## Finding a wanted formation energy among crystals that contain hydrogen

The search covers 8 crystals that contain hydrogen for a formation energy of -0.3942 eV/atom, within 0.0400 eV/atom. Each candidate is run separately with HSE06 in VASP 6.6.1.

Known mean atomic mass of the candidates:

```
candidate      structure  mean atomic mass (u)
Na2InH4IO4        P4/nmm                 29.64
GaHO2               R-3m                 25.68
Na2InH4ClO4       P4/nmm                 22.02
RbGaSbH             P3m1                 69.49
GaHO2               Pnma                 25.68
Ca4H3F5            P-43m                 21.53
Na4InBH8Cl2O8      P-4m2                 17.69
Na2BH4ClO4        P4/nmm                 13.36
```

Among crystals that contain hydrogen, those whose mean atomic mass is higher have mostly shown a higher formation energy in earlier results. The search uses this as a guide. First up is Na4InBH8Cl2O8, at -1.5359 eV/atom. To go up, the next choice is Na2InH4IO4, whose mean atomic mass of 29.64 u is higher. It gives -1.3350 eV/atom. Since the result falls short of the target, the next candidate is chosen with a higher mean atomic mass. This is RbGaSbH, with a mean atomic mass of 69.49 u, and its calculation yields -0.3802 eV/atom. With this result the search has found its crystal, after three runs.